**Searching crystals that contain lanthanum for a given mean nearest-neighbour distance**

Target: a mean nearest-neighbour distance of 2.085 Å, within 0.040 Å. Candidates: 11 crystals that contain lanthanum. Method: PBEsol in VASP, one calculation at a time.

Candidates and their known mean atomic mass:

| candidate | mean atomic mass (u) |
|---|---|
| La2AlCoO6 (P4/mmm) | 45.97 |
| La2YScO6 (P-3m1) | 50.77 |
| LaAu (CsCl type) | 167.94 |
| LaRu2As2 (I4/mmm) | 98.18 |
| LaInCu2 (Heusler) | 95.21 |
| KLaZr2O6 (P4/mmm) | 45.64 |
| LaY2Cu3O6 (C2/m) | 50.28 |
| LaInO3 (Pnma) | 60.35 |
| LiLaTi2O6 (P4/mmm) | 33.76 |
| BaSrLaRuO6 (R3) | 56.09 |
| La2CdNiO6 (R3) | 54.49 |

The choice rests on earlier results for crystals that contain lanthanum. In these, the mean atomic mass and the mean nearest-neighbour distance mostly rise together.

First candidate: LaInCu2, giving 2.934 Å. Since the result is too high, the next candidate has a lower mean atomic mass. This is LiLaTi2O6, with 33.76 u. Its result: 2.070 Å. That is close enough to 2.085 Å. This crystal is the answer.